## Tuning the lattice parameter c of TaVMoSi6 (P2) by pressure

The question is which pressure gives TaVMoSi6 (P2) a lattice parameter c of 4.666 Å, within 0.002 Å. Runs at several settings with PBE in CP2K answer it. For reference, the available settings are 0, 1.5, 3 and 6 GPa, and no others.

At 0 GPa, the first calculation yields 4.678 Å.

The value so far is too high. Since pressure usually shortens the lattice parameters, the next run moves to 3 GPa, which gives 4.652 Å.

A linear estimate from the last two runs puts the target near 1.4 GPa. The closest setting that can be used is 1.5 GPa, and it gives 4.665 Å.

The result meets the target within the tolerance, which ends the search after three runs.